The task is to find, among 13 crystals that contain indium, a crystal whose density is 10.334 g/cm³ to within 0.200 g/cm³. Each candidate is calculated separately using SevenNet 0.13.0 with SevenNet-0.

The candidates are listed below with their known values of mean atomic mass.

| candidate | structure | mean atomic mass (u) |
|---|---|---|
| LiInO | P4_222 | 45.9 |
| In2Cd3SiO8 | Cm | 51.6 |
| In7Cu4Sb | R3m | 98.3 |
| ZnIn2O4 | spinel | 51.3 |
| In2Pt | antifluorite | 141.6 |
| InSb | zinc blende | 118.3 |
| InAg7AuSn | Pm | 118.6 |
| Al5InAs6 | Cm | 58.3 |
| GaInSb2 | P3m1 | 107.0 |
| In6IrGe2O8 | Fm-3m | 67.9 |
| AlInSe3 | C2/m | 75.7 |
| ScInCdO4 | R3m | 48.0 |
| InNiAu2 | I-4m2 | 141.9 |

I used a trend from earlier results for crystals that contain indium. Those with a higher mean atomic mass mostly also have a higher density.

The first calculation, for In6IrGe2O8, gives 7.065 g/cm³.

Since the result is too low, I moved to GaInSb2, whose mean atomic mass is higher at 107.0 u. The result is 5.339 g/cm³.

The rule of thumb failed for GaInSb2, whose result moved away from the target. The mean atomic mass alone does not settle it, so the search continues. Since the result is too low, I moved to In2Pt, whose mean atomic mass is higher at 141.6 u. The result is 10.335 g/cm³.

This is the crystal I was looking for, so the search ends after three runs.